The aim is to find, among 12 crystals that contain gallium, one whose band gap is 1.07 eV to within 0.05 eV. Each candidate is calculated in turn with HSE06+D3(BJ), using VASP 6.6.1. Before these calculations, all structures were relaxed with PBEsol. Below is the mean atomic mass for all candidates, known before the search starts.

```
candidate     structure  mean atomic mass (u)
Al4GaAs2P3           Cm                 42.04
GaIn5As2P4           P1                 76.46
Al2GaAsP2          P3m1                 43.43
GaInSbP            P3m1                 84.32
GaP            wurtzite                 50.35
GaInN2             P3m1                 53.14
AlGa3P4           P-43m                 45.01
AlGaIn2SbAs3       Pmm2                 84.11
GaIn3P4            P3m1                 67.26
AlGaSbAs            R3m                 73.35
GaIn3AsP3          Amm2                 72.75
AlGaHgTe4           I-4                115.38
```

In earlier results for crystals that contain gallium, the ones whose mean atomic mass is higher mostly have a band gap that is smaller, so the mean atomic mass is a useful guide here.

Our first calculation is for GaInN2 and gives 1.44 eV.

The result is too high, so the next mean atomic mass should be higher. GaIn3P4 has 67.26 u. It gives 1.36 eV.

Being too high, this points towards a higher mean atomic mass. The candidate GaIn5As2P4, with a mean atomic mass of 76.46 u, gives 1.29 eV.

The value lies above the target, and GaInSbP, whose mean atomic mass of 84.32 u is higher, is tried next. The result is 0.68 eV.

From a straight line through the last two results, the target lies at a mean atomic mass of about 79.29 u. The best match left is AlGaIn2SbAs3, with 84.11 u, and it gives 0.95 eV.

The search stops here without a match. Going by the results so far and the rule that guided the search, the crystal we are after should have a mean atomic mass between 76.46 u and 84.11 u, but none of the candidates not yet tried falls in that range. The closest result came from AlGaIn2SbAs3, at 0.95 eV. This took five runs in total.